For Tl3AsS3 (R3m), the question was which pressure would bring the minimum direct gap to 1.34 eV, within 0.02 eV. Runs with GLLB-SC in GPAW were made to settle it. The structures used here had first been relaxed with a different method, PBEsol. Runs could be carried out only at 0, 0.5, 1 and 1.5 GPa, so the search was restricted to these settings.

At 0 GPa, the first calculation gave 1.75 eV. With the first run at the end of the available range and its result too high, every remaining candidate lay on one side. We took 1 GPa next and obtained 1.47 eV.

From the last two runs, a linear estimate put the target at about 1.46 GPa. The nearest setting we could use was 1.5 GPa. It gave 1.35 eV. With the result inside the tolerance around the target of 1.34 eV, the search finished after three runs.